You want to know what pressure brings the density of Be (hcp) to 1.99 g/cm³, give or take 0.01 g/cm³. I find out with PBEsol in VASP 6.6.1. The available runs cover 0, 1.5, 3, 4.5 and 6 GPa, with nothing in between.

I start at 0 GPa and get 1.91 g/cm³. At this point the result is too low, and pressure raises the density. That points to 1.5 GPa, and the run there gives 1.93 g/cm³. Going by a straight line through the last two points, the target lies at about 6.0 GPa. So I take 6 GPa, the nearest setting, which gives 1.99 g/cm³. This lies within the tolerance, so I stop the search.